We looked among 8 crystals of space group P3m1 that contain sulfur for one whose mean nearest-neighbour distance came to 2.349 Å, within 0.005 Å, calculating one candidate after another with PET-MAD-S 1.6+D3(BJ) in UPET.

For each candidate, the mean atomic mass was known beforehand:

| candidate | mean atomic mass (u) |
|---|---|
| Cd4Hg2TeS5 | 94.89 |
| Li3LaCS | 33.97 |
| AlGaIn2Se3S | 74.41 |
| W4Se7S | 110.02 |
| Ga2SeS | 62.62 |
| WMo3Se5S3 | 80.23 |
| Ga8Se7S | 71.42 |
| W2MoS6 | 72.89 |

Earlier results for crystals of space group P3m1 that contain sulfur showed that those with a higher mean atomic mass mostly had a larger mean nearest-neighbour distance, and this guided the choice. The calculation for Ga2SeS, the first candidate, gave 2.394 Å. Too high, and the search moved to a lower mean atomic mass, choosing Li3LaCS (33.97 u), which gave 2.349 Å. This crystal met the target, and the search ended there.